# Share of Sc replaced by Y as a control on the lattice parameter c of Sc2InN3 (Pmmm)

Which share of Sc replaced by Y gives Sc2InN3 (Pmmm) a lattice parameter c of 9.67 Å, within 0.03 Å? We answer this with MACE-MPA-0 calculations in MACE. Here the calculation accepts only a few settings, namely 0, 25, 50, 75 and 100 %.

Our first setting is 50 %. It gives 9.94 Å. The value lies above the target. A single run gives no direction, so we add a second run at 75 %, which gives 10.14 Å.

A linear estimate from the last two runs points to about 16 %. We run at 25 %, the closest setting we have, and get 9.78 Å. If we draw a straight line through the last two results, it hits the target near 10 %. At 0 %, the nearest setting, we obtain 9.67 Å. That value lies close enough to the target, 9.67 Å, and we stop after four runs.